Problem: which of 13 crystals of space group I4/mmm that contain oxygen has an elastic constant C13 of 78.0 GPa, within 3.0 GPa? I calculate the elastic constant C13 with MACE-MPA-0 in MACE, one candidate at a time.

From earlier calculations, the candidates have the following formation energies.

| candidate | formation energy (eV/atom) |
|---|---|
| Bi2TeO2 | -1.04 |
| YAgPt2O4 | -1.22 |
| Ba3Bi2O6 | -2.14 |
| As2SeO2 | -0.55 |
| Hf3Nb2O10 | -3.17 |
| Gd2YO2 | -2.24 |
| Sr3Al2O6 | -3.04 |
| Sr2TiO4 | -3.19 |
| Sr5Se4O | -2.12 |
| Zr3NbO8 | -3.20 |
| Li2Ta2PbO7 | -2.59 |
| Sr4As2O | -1.65 |
| Ba2La2CuO6 | -2.63 |

Earlier results for crystals of space group I4/mmm that contain oxygen show that those with a higher formation energy mostly have a lower elastic constant C13. I use this to choose the next candidate.

For Zr3NbO8, my first candidate, I obtain 95.8 GPa. The value is too high, so the next candidate is Ba2La2CuO6, with a higher formation energy of -2.63 eV/atom. It yields 61.9 GPa. Linear estimate: a formation energy of about -2.90 eV/atom. Among the remaining crystals Sr3Al2O6 is closest, with -3.04 eV/atom, and I find 58.5 GPa. The result for Sr3Al2O6 moved away from the target, against the rule of thumb. So the formation energy is not all that counts, and I continue the search. Since that falls short, I pick Sr2TiO4, with the lower formation energy of -3.19 eV/atom. Its result is 76.7 GPa. With this I have found the crystal for the target of 78.0 GPa after four runs.